# Dependence of the lattice parameter a of TiPbSO2 (Amm2) on pressure

The question addressed is at which pressure the lattice parameter a of TiPbSO2 (Amm2) comes to 4.78 Å, within 0.01 Å. It is answered with revTPSS calculations in VASP 6.6.1. The available settings are limited to 0, 4, 8 and 12 GPa.

The initial calculation is performed at 0 GPa and yields 4.85 Å.

Because pressure usually shortens the lattice parameters, and the value so far is too high, the search was moved to 4 GPa. A value of 4.78 Å was found.

With this, 4.78 Å is reached within the tolerance, and no further setting is tried.